Finding the strain along [11-20] under uniaxial stress that gives TiNiSi4 (R-3m) the wanted volume per atom

We want the strain along [11-20] under uniaxial stress at which TiNiSi4 (R-3m) has a volume per atom of 14.387 Å³, to within 0.006 Å³. To find it we run PBEsol in the unnamed plane-wave code at several settings. Runs are possible only at -1, -0.5, 0, +0.5 and +1 %.

A first calculation at 0 % yields 14.443 Å³. Our last value was too high, and since stretching a crystal usually gives it more volume, we know where to look next. The run at -1 % gives 14.386 Å³. This is within the tolerance, and the search is complete after two runs.